### How the strain along [100] under uniaxial stress changes the volume per atom of SiGe2Sn (Cm)

Our task concerns SiGe2Sn (Cm). We look for the strain along [100] under uniaxial stress at which its volume per atom is 25.794 Å³, within 0.050 Å³. The calculations use PET-OMat-S and run in UPET 0.3.1. Keep in mind that only a few settings are available. They are -3, -1.5, 0, +1.5 and +3 %.

At +3 %, the first calculation yields 26.326 Å³.

The current value is too high. Here the physics helps, since stretching a crystal usually gives it more volume. The next setting is therefore 0 %. It gives 25.810 Å³.

This is within the tolerance. So the search stops here.